# Adjusting the share of N replaced by P to set the volume per atom of BN (wurtzite)

To determine at which share of N replaced by P the volume per atom of BN (wurtzite) comes to 8.429 Å³ (within 0.300 Å³), we performed a series of LDA calculations with SIESTA 5.4.2. Runs can be carried out only at 0, 25, 50, 75 and 100 %, with no intermediate settings.

The first run, at 0 %, gives 5.813 Å³. With the first run placed at one end of the range of settings and its result too low, all remaining candidates lie on a single side. Among them, 50 % comes next, and it gives 8.510 Å³.

This agrees with the target of 8.429 Å³ within the tolerance, and the search therefore ends here. Interpolated between the runs, the setting giving precisely 8.429 Å³ lies at about 48.5 %.